**Finding the biaxial strain in the (001) plane that gives Ge3Sn3N8 (Pm) a target mean nearest-neighbour distance**

The question here is at which biaxial strain in the (001) plane the mean nearest-neighbour distance of Ge3Sn3N8 (Pm) reaches 1.9005 Å, within 0.0004 Å, and we answer it with PBEsol calculations in VASP. The settings open to us are 0, +1, +2 and +3 %, and no runs are possible in between.

Starting from +1 %, the result is 1.8978 Å. Our current value is too low. Physics points the way here: stretching a crystal usually moves its atoms apart. Following that, we moved to +3 % and obtained 1.9035 Å. Fitting a straight line through the two most recent results gives about +1.9 %, and the nearest setting, +2 %, yields 1.9004 Å. This meets the tolerance, and the search is finished.